## Searching crystals that contain aluminium for a given maximum zone-centre phonon frequency without LO shift

The aim is a crystal with a maximum zone-centre phonon frequency without LO shift of 385.93 cm⁻¹, within 20.00 cm⁻¹, chosen from 11 crystals that contain aluminium. Candidates are calculated one by one with PBEsol in the unnamed code.

Here is the mean nearest-neighbour distance of each candidate, as found in earlier calculations.

```
candidate           mean nearest-neighbour distance (Å)
Al4GaP7N12 (P3m1)                                 1.779
Al3CoNiCu (Cmcm)                                  2.430
Al2CuPSe2 (I-4m2)                                 2.373
ScAl3 (Cu3Au type)                                2.879
Al2N (I4_1/amd)                                   1.959
YSc3AlN5 (I4mm)                                   2.121
AlGa2SbN2 (Imm2)                                  2.056
Al6SbAsP4 (Cm)                                    2.396
Zr4AlSiN2 (P-6m2)                                 2.407
Al5In3N8 (Pm)                                     1.937
Al5CuWMo (P4/mmm)                                 2.654
```

Earlier results for crystals that contain aluminium show that those with a larger mean nearest-neighbour distance mostly have a lower maximum zone-centre phonon frequency without LO shift. I use this to guide my choice.

1. I start with Zr4AlSiN2, whose maximum zone-centre phonon frequency without LO shift comes out at 532.64 cm⁻¹.
2. The result is too high. The next candidate should have a larger mean nearest-neighbour distance, so I take Al5CuWMo, with 2.654 Å, and obtain 393.44 cm⁻¹.

That meets the target 385.93 cm⁻¹ within the tolerance, so the search ends with this crystal.